This search targets a density of 10.014 g/cm³ (within 0.020 g/cm³) for HfTaV4 (R-3m), varying the biaxial strain in the (11-20) plane. All runs use PBE in GPAW. Runs can be performed at -4.5, -3, -1.5 and 0 %, but not at any intermediate setting.

The first calculation, at 0 %, yields 9.859 g/cm³.
Because stretching a crystal usually lowers its density, a value that is too low points toward -1.5 %. That run gives 9.919 g/cm³.
Fitting a straight line to the last two runs gives about -3.9 %. Running at -4.5 %, the nearest setting, yields 10.177 g/cm³.
The last two runs suggest, on a straight line, a setting of about -2.6 %. We use -3 % and get 10.025 g/cm³.
This is within the tolerance, so the search ends here after four runs.